At which biaxial strain in the (001) plane does the Fermi velocity of ScRu (CsCl type) come to 5.494 ×10⁵ m/s, within 0.005 ×10⁵ m/s? Calculations with LDA, performed in VASP, are used to answer this. Calculations are available only at the following settings: -1, -0.5, 0, +0.5 and +1 %.

The search begins at +0.5 %, which gives 5.432 ×10⁵ m/s. With the value too low and only one run available, the correct direction is unknown. A run at +1 % gives 5.388 ×10⁵ m/s. The linear estimate based on the last two runs is approximately -0.20 %. The closest setting that can be used is 0 %, and it yields 5.477 ×10⁵ m/s. The direction was correct but the step too short. Continuing to -1 % gives 5.534 ×10⁵ m/s. Using a linear estimate from the last two runs, the target lies at about -0.30 %. The nearest available setting, -0.5 %, gives 5.504 ×10⁵ m/s. No setting is found. The target of 5.494 ×10⁵ m/s falls between the results of -0.5 % and 0 %, which are adjacent settings, and neither is within the tolerance. The result for -0.5 %, 5.504 ×10⁵ m/s, is the closer of the two. Linear interpolation gives about -0.31 % as the setting that would meet the target.

The runs described above are listed below in the order in which they were made.

| strain (%) | mean Fermi velocity (×10⁵ m/s) |
|---|---|
| 0.5 | 5.432 |
| 1 | 5.388 |
| 0 | 5.477 |
| -1 | 5.534 |
| -0.5 | 5.504 |